The aim is to find the pressure that gives CoBC (P-6m2) a mean nearest-neighbour distance of 1.826 Å, to within 0.001 Å. We run calculations with PBEsol in SIESTA 5.4.2 to find it. The runs are limited to 0, 1.5, 3 and 6 GPa.

The first run is at 0 GPa. It gives 1.838 Å. It is known that pressure usually brings the atoms closer together. The current value is too high, so the next setting was 1.5 GPa. This run gave 1.835 Å. A linear estimate from the last two runs gives about 6.0 GPa. The closest setting we have is 6 GPa. The run there gives 1.826 Å. This result is within the tolerance. The search took three runs in total.